**Search for the strain along [0001] under uniaxial stress that gives ZnTe (wurtzite) a target c-axis lattice thermal conductivity at 300 K**

At which strain along [0001] under uniaxial stress does ZnTe (wurtzite) have a c-axis lattice thermal conductivity at 300 K of 17.11 W/(m K)? A deviation of up to 0.10 W/(m K) is accepted. The search uses PBEsol calculations run in GPAW. Only the settings 0, +0.8, +1.6 and +2.4 % are available for runs.

Run 1: 0 %. Result: 18.33 W/(m K). The first run used a setting at one end of the range. Its result was too high. Only settings on one side now remain. The next run uses +0.8 %. It gives 17.80 W/(m K).

The last two results define a straight line. It meets the target near +1.84 %. The next run is at +1.6 %, the nearest available setting, and gives 17.05 W/(m K). This matches the target of 17.11 W/(m K) closely enough. The search ends.